# Matching a wanted maximum gap near the Fermi level within boron-doped crystals

Which of 13 boron-doped crystals has a maximum gap near the Fermi level of 6.6 eV, within 0.2 eV? The maximum gap near the Fermi level is computed one candidate at a time with PBEsol in VASP. The distance to the site's neighbours of every candidate is already known from previous calculations:

```
candidate  crystal structure                            defect  mean distance to neighbours (Å)
SnC              zinc blende         B-doped, cell of 32 atoms                           2.2038
Si4GeSnN8                 P1         B-doped, cell of 28 atoms                           1.6582
Mg2ZnO3                P-3m1         B-doped, cell of 24 atoms                           2.0096
SiGeO4                  Cmmm         B-doped, cell of 24 atoms                           1.9726
GeSiC2                 P-4m2         B-doped, cell of 32 atoms                           1.9662
Si5SnC6                   Cm         B-doped, cell of 24 atoms                           1.7474
GeBiSbTe4                  –  B-doped, sheet, cell of 28 atoms                           2.1932
Si3SnO8                 Cmmm         B-doped, cell of 24 atoms                           1.8145
Na2MgC2O6                R-3         B-doped, cell of 44 atoms                           1.3639
Mg2TiSiO6                 R3         B-doped, cell of 40 atoms                           2.1328
BeO                 P4_2/mnm         B-doped, cell of 32 atoms                           1.5125
BeF2                  P6_222         B-doped, cell of 27 atoms                           1.4206
Zn3Cd2S5                 R3m         B-doped, cell of 30 atoms                           1.9940
```

For boron-doped crystals, previous calculations show distance to the site's neighbours and maximum gap near the Fermi level mostly moving in opposite directions: a larger distance to the site's neighbours, a smaller maximum gap near the Fermi level. The choice follows from that.

First up: B-doped SnC, giving 0.7 eV. Fell short. Next, B-doped BeO, whose distance to the site's neighbours is smaller at 1.5125 Å, gives 6.7 eV. It matches 6.6 eV, which ends the search after two runs.